### Setting the shortest interatomic distance of CdSe (zinc blende) by varying the isotropic strain

At which isotropic strain does the shortest interatomic distance of CdSe (zinc blende) come to 2.672 Å, within 0.004 Å? This is determined with PBE in the unnamed plane-wave code. No settings other than -0.5, 0, +1.5 and +2.5 % were considered in the runs.

The first calculation, at 0 %, results in 2.683 Å. The result is too high, and stretching the lattice lengthens the bonds. The next setting is therefore -0.5 %, for which 2.670 Å is obtained. This result lies within the tolerance, so no further runs are made.